### Mg2AsBr (R-3m): setting lattice parameter a by share of Br replaced by Cl

At which share of Br replaced by Cl does Mg2AsBr (R-3m) reach a lattice parameter a of 4.0218 Å, within 0.0020 Å? Runs with PBE+D3 in SIESTA answer this. We can compute at 0, 25, 50, 75 and 100 %, and at no setting in between.

The starting run, at 0 %, yields 4.0358 Å. Run one sat at the edge of the available settings and came out too high. With one side left to search, 50 % is next. Result: 4.0207 Å. Done: 4.0207 Å at 50 %. Two runs in all.